This search looked for a crystal among 11 crystals that contain antimony whose Debye temperature came to 190.70 K within 5.00 K, calculating each candidate in turn with PBE in VASP 6.6.1. The mean atomic mass was already known for every candidate, as listed below.

```
candidate            mean atomic mass (u)
Ga4SbAsP2 (Cm)                         67
PbSb2O6 (P-31m)                        61
AlGaSbAs (P3m1)                        73
Al4SbAs2P (Pm)                         51
Ga3SbAs2 (I-4m2)                       80
Al2GaSb2As (P3m1)                      74
Al4BiSb3 (P-4m2)                       85
InSb (zinc blende)                    118
Ti4Co4SbAs3 (P-43m)                    64
GaSb (wurtzite)                        96
Al4SbAs3 (Amm2)                        57
```

For crystals that contain antimony, earlier results showed that the Debye temperature was mostly lower where the mean atomic mass was higher. The search made use of this.

Calculation began with Al2GaSb2As, whose Debye temperature came out at 293.71 K.

The result exceeded the target, and Al4BiSb3, whose mean atomic mass was 85 u, was chosen for its higher mean atomic mass. It gave 257.23 K.

The value lay above the target. GaSb, with a higher mean atomic mass of 96 u, was calculated next and gave 245.85 K.

Since the value was above the target, the search moved to a higher mean atomic mass with InSb, at 118 u, which gave 190.10 K.

This crystal was the one sought, and no further candidates were examined.